Matching a wanted density across crystals of space group P6/mmm

Calculations with BLYP in VASP 6.6.1, one candidate at a time, look for a density of 7.249 g/cm³ within 0.300 g/cm³ among 12 crystals of space group P6/mmm. Mean atomic mass, already known, for each candidate:

| candidate | mean atomic mass (u) |
|---|---|
| Tl | 204.4 |
| Cr | 52.0 |
| K | 39.1 |
| La | 138.9 |
| Ag | 107.9 |
| HfB2 | 66.7 |
| TiB2 | 23.2 |
| Mg | 24.3 |
| Co | 58.9 |
| Zn | 65.4 |
| Ga | 69.7 |
| ZrB2 | 37.6 |

The search is guided by earlier results for crystals of space group P6/mmm: where the mean atomic mass is higher, the density is mostly higher as well.

1. Starting with Co: density 8.480 g/cm³.
2. Above the target, so a lower mean atomic mass is tried next. ZrB2, at 37.6 u, gives 5.893 g/cm³.
3. A straight line through the last two results puts the target at a mean atomic mass of about 48.8 u. Nearest among those left is Cr (52.0 u), giving 7.048 g/cm³.

This crystal is the one looked for, and the search ends here.